Formation energy of GeO2 (P3_221) as a function of share of Ge replaced by Ti

Question: at which share of Ge replaced by Ti does the formation energy of GeO2 (P3_221) reach −2.52 eV/atom, within 0.07 eV/atom? The answer is obtained from SevenNet-l3i5 calculations in SevenNet 0.13.0. Calculations are available only at 0, 33.3, 66.7 and 100 %.

The search begins at 100 % with a result of −3.01 eV/atom.

Run 1 was placed at a boundary setting and returned a value below the target. All remaining candidates lie on one side of it. The next run, at 66.7 %, returned −2.55 eV/atom. This meets the target within the tolerance. No further runs were made.